Finding a crystal with a given formation energy among crystals of two elements

Which of 12 crystals of two elements has a formation energy of -1.89 eV/atom, within 0.10 eV/atom? To answer this, the formation energy was calculated for one candidate at a time with LDA in ABINIT 10.8.3.

For reference, the table below lists the mean nearest-neighbour distance of all candidates, taken from earlier calculations.

```
candidate	structure	mean nearest-neighbour distance (Å)
Ta3Sn	Pm-3n	2.6829
SiO2	P6_422	1.5987
NiIr3	P-6m2	2.5740
Au2Sn	I4/mmm	2.7812
AlAu2	I4/mmm	2.6999
CaSi2	R-3m	2.5974
InAu2	I4/mmm	2.7888
V3Si	Pm-3n	2.3710
In2O3	R-3c	2.1074
Al2O3	Cmc2_1	1.7101
Ti3Al	P6_3/mmc	2.7632
Ta3Au	Pm-3n	2.6382
```

Among crystals of two elements, a larger mean nearest-neighbour distance has mostly gone with a higher formation energy in earlier results, and the choice of candidates follows this trend.

Calculation starts with NiIr3, which gives 0.08 eV/atom.

Too high. A crystal with a smaller mean nearest-neighbour distance is chosen, Al2O3 (1.7101 Å), and gives -3.30 eV/atom.

From a straight line through the two most recent results, the target corresponds to a mean nearest-neighbour distance of roughly 2.0705 Å. The nearest remaining candidate, In2O3 (2.1074 Å), gives -1.88 eV/atom.

This matches -1.89 eV/atom within the tolerance, and the search ends with this crystal.